### Which share of C replaced by N puts the maximum gap near the Fermi level of SiC (P6_3mc) where we want it

We want the share of C replaced by N at which SiC (P6_3mc) has a maximum gap near the Fermi level of 2.3 eV, give or take 0.1 eV. The runs below use r2SCAN in the unnamed plane-wave code. The settings available are 0, 2.78, 6.25 and 25 %. No other values can be run.

A first calculation at 0 % comes out at 2.6 eV. Too high on the first try, and that try was already at one end of the range. So the remaining candidates all lie on one side, and the next run uses 6.25 %, giving 1.8 eV.

A linear estimate from the last two runs says about 2.3 %. So the next run is at 2.78 %, the nearest available, giving 2.5 eV. No setting hits the target. The neighbouring settings 2.78 % and 6.25 % give results on either side of 2.3 eV, but neither is within the tolerance. The closer one is 2.78 %, with 2.5 eV. A straight line between the two results reaches 2.3 eV at about 3.8 %.